We wish to determine the pressure for which NaF (rock salt) has a minimum direct gap of 10.83 eV, allowing a tolerance of 0.02 eV. Each trial is a calculation with G0W0@PBEsol, carried out in VASP. It should be mentioned that the crystal structures had been relaxed with PBEsol before these values were calculated. Only the settings 0, 1.5, 3 and 4.5 GPa may be used for runs. Intermediate values are not accessible.

The first run, at 0 GPa, gives 10.65 eV. The first run was placed at one end of the range of settings, and its result came out too low. Only settings on one side are left to try, so the search moves to 3 GPa, which gives 10.99 eV. A linear estimate from the last two results places the target near 1.6 GPa. We therefore run at 1.5 GPa, the nearest setting available, and obtain 10.83 eV. At 1.5 GPa we obtain 10.83 eV, which is within the required tolerance of the target. This concludes the search after three runs.